This search looked for the biaxial strain in the (0001) plane that brought the density of Ba3Ta2CdO9 (P-3m1) to 7.589 g/cm³, with a tolerance of 0.010 g/cm³, using PBE in VASP. Calculations could be carried out only at -0.75, 0, +0.75 and +1.5 %.

The search began at +1.5 %, which gave 7.443 g/cm³.

The run left the value too low. As stretching a crystal usually lowers its density, the setting was moved to 0 %, and the result was 7.583 g/cm³.

The tolerance was met at this point, and the search ended.